Crystals of space group I-42m screened by band gap

Calculations with LDA in SIESTA are used to find which of 11 crystals of space group I-42m has a band gap of 3.020 eV. Candidates are taken one by one, and a deviation of up to 0.060 eV is accepted. Before these calculations, the structures had been relaxed with PBEsol.

The candidates and their known mean atomic masses are as follows.

```
candidate      mean atomic mass (u)
LiGa2AgS4                      47.8
CaLi2PbO4                      40.6
MnCu2SnS4                      53.6
Tl2NiPbTe4                    148.1
Zr3HfS8                        59.1
CdCu2SiTe4                     97.2
SrCaPb2O6                      63.8
Al2GaBN4                       23.8
LiGa2CuS4                      42.3
Cu10Hg2Sb4S13                  66.9
MgCu2SnSe4                     73.2
```

For crystals of space group I-42m, earlier results show that the band gap is mostly smaller where the mean atomic mass is higher. This helps in choosing which candidate to try. Cu10Hg2Sb4S13 is calculated first. The result is 0.155 eV. That is too low, so the next candidate has a lower mean atomic mass: Al2GaBN4, with 23.8 u. It gives 3.035 eV. The result meets the target value 3.020 eV. This crystal is the one sought, found after two runs.